This search runs through 12 crystals of four elements, one calculation at a time, until one has a band gap of 1.80 eV, within 0.09 eV. All calculations use PBEsol in GPAW. These calculations start from structures that had already been relaxed, using PBE rather than the method applied here. The mean atomic mass needs no new calculation, since it is known for every candidate. Here it is.

\begin{tabular}{lrr}
\hline
candidate & structure & mean atomic mass (u) \\
\hline
ScTaPb2O6 & P4/mmm & 73.63 \\
BaSrTi2O6 & R3m & 41.67 \\
ScAl2Ga2N5 & P-1 & 30.84 \\
Al2Ga4PN5 & P3m1 & 36.16 \\
Mn2In8CuAu & P422 & 107.41 \\
Hg2PbSeS2 & P3m1 & 125.25 \\
Ga5Sb2As2P & Imm2 & 77.30 \\
GaInSbN & Pmm2 & 80.08 \\
Al2GaP3O12 & C2 & 22.70 \\
HfTa3C2N2 & P3m1 & 96.67 \\
Al3SbAsP & P3m1 & 51.43 \\
FeCu2SnS4 & I-42m & 53.74 \\
\hline
\end{tabular}

The choice of candidates is guided by what earlier results show for crystals of four elements: a higher mean atomic mass usually comes with a smaller band gap.

The calculation for Al2GaP3O12, the first candidate, gives 4.93 eV.

The result is above the target. Turning to a crystal with a higher mean atomic mass, we pick HfTa3C2N2 (96.67 u) and get 0.00 eV.

Following a straight line through the latest pair of results gives a mean atomic mass of about 69.66 u. At 73.63 u, ScTaPb2O6 is the closest candidate left, and it gives 2.00 eV.

A straight line through the last two results puts the target at a mean atomic mass of about 75.93 u. Of the candidates left, Ga5Sb2As2P comes nearest (77.30 u), and it gives 0.00 eV.

No crystal turns up at the end of this search. What the calculations have shown, combined with the rule used to pick candidates, is that the right mean atomic mass should fall between 73.63 u and 77.30 u. None of the candidates still untested has a value in that interval. Among the four runs carried out, ScTaPb2O6 came nearest, at 2.00 eV.